Here's a search for the biaxial strain in the (110) plane at which GaInCdSe4 (I-4) has a mean nearest-neighbour distance of 2.499 Å (tolerance 0.001 Å). All runs are PBEsol, done in SIESTA. Runs are limited to -4.5, -3, -1.5 and 0 %, and no other settings are available.

The first setting tried is 0 %, which gives 2.509 Å. The value so far is too high. Since stretching a crystal usually moves its atoms apart, the next setting to try is -1.5 %, which gave 2.499 Å. That's within the tolerance, so the search is done.